At which pressure does the volume per atom of Sr2TiIrS6 (I4/m) attain 19.6 Å³, within a tolerance of 0.1 Å³? This question is addressed by PBE calculations in VASP. The set of settings at which runs were possible comprises 0, 1.5, 3 and 6 GPa and no others.

The search starts at 0 GPa and returns 20.9 Å³. The value obtained so far is too high. Since pressure lowers the volume per atom, the next run used 1.5 GPa, which gave 20.5 Å³.

A linear estimate from the last two runs gives about 4.9 GPa. The nearest setting that can be used is 6 GPa, yielding 19.6 Å³. The result agrees with the target of 19.6 Å³ within the tolerance, which concludes the search.